**Using the share of S replaced by Te to bring the gap between filled and empty levels of AlAgS2 (P3m1) to a wanted value**

For AlAgS2 (P3m1), we look for the share of S replaced by Te at which the gap between filled and empty levels comes to 2.72 eV, allowing a deviation of 0.04 eV. Each run uses HSE12 in VASP. The crystal structures used here had previously been relaxed with HSE06. Calculations are available only at the following settings: 0, 2.78, 5.56 and 12.5 %.

Starting at 0 %, the calculation yields 3.21 eV. Here the first result is too high, and it came from an extreme setting. That leaves settings on one side only. Taking 5.56 % next, we obtain 2.69 eV. With this result inside the tolerance, the search ends after two runs.